### Screening films that contain chlorine for a wanted value of the ionisation energy

Out of 11 films that contain chlorine we seek one whose ionisation energy is 7.528 eV to within 0.080 eV, computing the ionisation energy for one candidate at a time with HSE06@PBE in GPAW 26.7.0. All calculations start from structures that were relaxed earlier with PBEsol. Before the search starts, the band gap of the candidates is already available from earlier calculations. The values are collected here.

```
candidate       crystal structure                     film  band gap (eV)
CsCl(110)               CsCl type                    5.8 Å           5.59
BaHCl(100)                 P4/nmm                    4.3 Å           4.99
K2BrCl(11-20)                R-3m                    9.0 Å           5.22
PbCl2(010)                   Pnma                    6.7 Å           3.62
Na3Li2Cl5(001)                  –  14 Å, Li at the surface           6.26
BaSrCl4(101)               P4/mmm                   16.3 Å           6.52
Cs2BrClO6(010)                 Cm                    9.6 Å           5.79
LiAgCl2(10-10)               R-3m                    6.5 Å           2.73
NaAgCl2(110)               P4/mmm                   11.0 Å           3.01
Li2HCl(10-10)                R-3m                    3.8 Å           4.34
RbKCl2(110)                     –   9 Å, Rb at the surface           5.61
```

Among films that contain chlorine, a larger band gap has mostly gone together with a higher ionisation energy in earlier results. The search uses this as a guide. Starting with NaAgCl2(110), the calculated ionisation energy is 6.207 eV. The value is too low. We move to a larger band gap and take K2BrCl(11-20) (5.22 eV), which gives 6.583 eV. Because the last result falls short of the target, Na3Li2Cl5(001) is taken next for its larger band gap of 6.26 eV. Its result is 8.159 eV. A linear estimate from the last two results places the target near a band gap of 5.84 eV. The closest remaining candidate is Cs2BrClO6(010), with 5.79 eV, which yields 7.536 eV. With this the search is complete. This crystal meets the target of 7.528 eV within the tolerance.